The aim here is to find, among 8 crystals of space group P4mm that contain carbon, one with a density of 3.406 g/cm³ to within 0.200 g/cm³. Each candidate is calculated in turn using r2SCAN in VASP.

The mean atomic mass is already known for each candidate and is listed below.

```
candidate  mean atomic mass (u)
KIn2SbC                    80.5
Nb2Cr2CN                   52.6
Nb3Ru3CN5                  55.3
Nb3Mo3CN5                  54.1
Ta3Nb3CN5                  75.3
YMg2PC                     36.1
Ca2LaPC                    52.4
KIn2AsC                    71.1
```

Looking at earlier results for crystals of space group P4mm that contain carbon, a higher mean atomic mass usually comes with a higher density. The search makes use of this. Our first calculation, for KIn2SbC, yields 4.733 g/cm³. That is too high, so we turn to a crystal with a lower mean atomic mass: Ta3Nb3CN5, whose mean atomic mass is 75.3 u. It gives 11.423 g/cm³. Against the rule of thumb, the result for Ta3Nb3CN5 moved away from the target, so the mean atomic mass is clearly not all that counts. The search continues. Since the result is above the target, the next candidate should have a lower mean atomic mass. We pick YMg2PC (36.1 u), which gives 3.275 g/cm³. This crystal fits the target of 3.406 g/cm³, which ends the search.